# Searching among crystals of space group P-6m2 that contain oxygen for a crystal with a chosen band gap

This search looks among 13 crystals of space group P-6m2 that contain oxygen for a band gap of 2.228 eV within 0.200 eV. Each candidate is calculated in turn with r2SCAN in the unnamed code. Listed here is mean nearest-neighbour distance for the candidates, as found in earlier calculations.

```
candidate,mean nearest-neighbour distance (Å)
SiCO4,1.420
ScAlGa2O6,1.949
Mg4ZnNi3O8,2.001
SiGeO4,1.630
HfSiO4,1.694
MgCuO2,2.016
KCaCO3F,1.767
RbSrCO3F,1.847
ZnSnO2,2.205
ScAlIn2O6,2.001
Al2GaInO6,1.970
ZnGa2PbO6,2.030
Sc2AlBiO6,2.035
```

For crystals of space group P-6m2 that contain oxygen, earlier results indicate that band gap mostly falls where mean nearest-neighbour distance is larger. The search uses this to pick candidates.

The search begins with ScAlGa2O6, which gives 3.300 eV.

Since the result is above the target, Sc2AlBiO6 is chosen next for its larger mean nearest-neighbour distance of 2.035 Å. Its result is 2.285 eV.

The search is complete after two runs, since this crystal meets the target.